Target: a volume per atom of 46.7 Å³, within 1.0 Å³. Candidates: 14 crystals of two elements. Each is calculated in turn with PBE, using VASP.

The mean atomic mass of each candidate is already known:

```
candidate	mean atomic mass (u)
CoBr4 (P-43m)	75.7
Cd2S (P4mm)	85.6
SiC2 (Pm)	17.4
Hf3Re (Cu3Au type)	180.4
LiSe4 (P1)	64.6
SmH3 (Cu3Au type)	38.3
NbW2 (rutile)	153.5
PtS (zinc blende)	113.6
ReP2 (P4mm)	82.7
Mo3H (P-6m2)	72.2
NbC4 (P6/mmm)	28.2
Ga5N (P-6m2)	60.4
LaHg (CsCl type)	169.8
TmI4 (I4/mmm)	135.3
```

For crystals of two elements, a higher mean atomic mass has mostly gone with a larger volume per atom in earlier results, and the choice follows this.

The first candidate is CoBr4. Its volume per atom comes out as 44.8 Å³. Too low, so next a crystal with a higher mean atomic mass: Cd2S, at 85.6 u. It gives 34.1 Å³. Cd2S moved the result away from the target, against the rule of thumb. So mean atomic mass is not all that counts. The search continues. Since the value is too low, the next candidate has a higher mean atomic mass: TmI4, with 135.3 u. Result: 46.1 Å³. This crystal meets the target 46.7 Å³, and the search ends.